Goal: find the biaxial strain in the (110) plane that brings the volume per atom of Ca2Nb2O7 (Fd-3m) to 13.10 Å³, give or take 0.02 Å³. Method: MACE-MPA-0+D3(BJ), code: MACE 0.3.16. Runs are possible only at -1, -0.5, 0, +0.5 and +1 %.

Our first setting is 0 %. It gives 13.29 Å³. The current result is too high. It helps to recall that stretching a crystal usually gives it more volume. Following that, we moved to -0.5 %, with a result of 13.19 Å³.

Fitting a straight line to the last two runs gives an estimate of about -0.95 %. We take -1 %, as close as we can get, and obtain 13.11 Å³. That is close enough to 13.10 Å³ to count, so the search ends after three runs.